At what strain along [010] under uniaxial stress does the uniaxial stress of InAgBi (Imm2) reach 0.65 GPa within 0.06 GPa? Runs with WC in SIESTA settle this. Calculations are available only at -2, -1, +1 and +2 %, so the answer must be chosen from these settings.

The first run, at +1 %, gives 0.33 GPa.

The value so far is too low. Since more stretching needs more tensile stress, the next run uses +2 %, which gives 0.61 GPa.

This agrees with the target of 0.65 GPa within the tolerance, so the search ends after two runs.